This brief seeks the strain along [111] under uniaxial stress that brings the density of AlNi (CsCl type) to 6.13 g/cm³ within 0.01 g/cm³, using PET-OMAD-S in UPET. Calculations are restricted to -2, -1, 0, +1 and +2 %, with no values in between.

At +2 %, the first result is 5.99 g/cm³. 0 % is chosen next because the value is too low and stretching a crystal usually lowers its density. It gives 6.06 g/cm³.

From the last two runs, a linear estimate places the target at roughly -2.0 %. The run at -2 %, the nearest setting, yields 6.13 g/cm³. The result is close enough to the target, and no further runs are needed.